### Finding the right formation energy among crystals of three elements

Here the search runs over 9 crystals of three elements: the aim is a formation energy of −1.99 eV/atom, within 0.07 eV/atom, and each candidate is calculated on its own with PBE in SIESTA 5.4.2. Each candidate comes with a known mean atomic mass, listed here:

```
candidate,structure,mean atomic mass (u)
Mg4Te3Se,P-43m,69.87
GaIn5As6,Cm,91.11
CaInAs,P-62m,76.61
Cs5ICl4,P4/mmm,93.33
CaVCl5,C2/c,38.32
MgZnO2,Ama2,30.42
SrGa2Sn2,Imm2,92.90
NbAl2Ru3,P-3m1,75.01
CuPb2S3,P-6,95.69
```

Previous results for crystals of three elements suggest a useful rule: where the mean atomic mass is higher, the formation energy is mostly higher too. The search makes use of this.

We start with Mg4Te3Se, which gives −0.96 eV/atom.

That is too high, so the next candidate should have a lower mean atomic mass: CaVCl5, with 38.32 u. It gives −1.92 eV/atom.

That settles it: this is the crystal that meets the target of −1.99 eV/atom.